A worked example: the mean nearest-neighbour distance of MgZnO2 (P3m1) as a function of the biaxial strain in the (0001) plane

Using rigid-ion Morse in LAMMPS, we will search for the biaxial strain in the (0001) plane at which the mean nearest-neighbour distance of MgZnO2 (P3m1) comes to 1.9551 Å, allowing a deviation of 0.0010 Å. Before you choose, check which settings are available. The calculations exist only for -3, -1.5, 0 and +1.5 %.

Our first try is at +1.5 %, and it gives 1.9780 Å.

So far the value is too high. Since stretching a crystal usually moves its atoms apart, the next setting should lie on the side this points to, so we try -1.5 %. It gives 1.9629 Å.

From the last two runs, a linear estimate puts the target at roughly -3.0 %. We take -3 %, the nearest available setting, and obtain 1.9544 Å.

Since this lies within the tolerance, no further runs are needed.